For Si3GeO8 (Cmmm), we look for the strain along [010] under uniaxial stress at which the density comes to 4.668 g/cm³, allowing 0.004 g/cm³ either way. We use PBE in VASP for each calculation. One practical point before we go on: calculations can be done only at -2.25, -1.5, -0.75 and 0 %.

Our first run is at -1.5 %. It gives 4.724 g/cm³.

The current result is too high. We can use what we know, namely that stretching a crystal usually lowers its density, to pick 0 % as the next setting. It gives 4.666 g/cm³.

This falls within the tolerance, so the search is finished.